Among 12 crystals of two elements, we search for one with a band gap of 0.6 eV within 0.1 eV. Candidates are computed one by one using HSE06@PBE in GPAW 26.7.0. Geometry relaxation had been carried out with PBEsol before these calculations.

The mean atomic mass of each candidate is already known and listed below.

| candidate | structure | mean atomic mass (u) |
|---|---|---|
| SrTe | rock salt | 107.61 |
| K3Bi | P6_3/mmc | 81.57 |
| Al2Os | I4/mmm | 81.40 |
| HfO2 | fluorite | 70.16 |
| AlH3 | R-3c | 7.50 |
| RuP4 | P2_1/c | 44.99 |
| Si3Ge | Pmn2_1 | 39.22 |
| Te8O | C2 | 115.20 |
| Ta2O5 | Pmm2 | 63.13 |
| NaO | P6_3/mmc | 19.49 |
| SnO2 | Imma | 50.24 |
| SiSn | zinc blende | 73.40 |

Among crystals of two elements, a higher mean atomic mass has mostly gone with a smaller band gap in earlier results. The choice of candidates follows this trend. The first candidate, Si3Ge, gives a band gap of 1.1 eV. A higher mean atomic mass is needed, and SnO2 (50.24 u) is calculated next, returning 3.5 eV. For SnO2, the value departs from the target despite the guidance from mean atomic mass. Other factors evidently matter, and the search goes on. Since the value is too high, SrTe is tried next, having a higher mean atomic mass of 107.61 u. It yields 2.4 eV. Next is Te8O, whose mean atomic mass of 115.20 u is higher. Its result is 0.7 eV. The result matches the target of 0.6 eV, so this crystal is the one sought.